This page tracks a search among 14 crystals of the CsCl type. The goal is a maximum instantaneous d-shell moment of 2.7 μB, give or take 0.1 μB. Candidates are calculated one by one with PBEsol+DMFT in w2dynamics. The geometries come from an earlier relaxation with r2SCAN. DMFT describes the paramagnet at 600 K.

We already have maximum lasting d-shell moments for all candidates from earlier calculations. They are listed below.

```
candidate,max. lasting moment of a d shell (μB)
TaPd,0.03
NiGe,0.04
FeCo,2.42
VPt,1.70
HfCo,0.50
CoW,0.80
RuGe,0.00
AgRu,0.53
TiTa,0.29
VRe,0.07
NbAg,0.25
InNi,0.04
NiSn,0.04
TiIr,0.18
```

In earlier results for crystals of the CsCl type, candidates whose maximum lasting d-shell moment is larger mostly have a maximum instantaneous d-shell moment that is larger. We rely on this when choosing.

Candidate 1 is InNi. It gives 0.9 μB. The value falls short. FeCo has a larger maximum lasting d-shell moment, namely 2.42 μB. We calculate it and get 2.7 μB. This is the crystal the search was after. It took two runs to find it.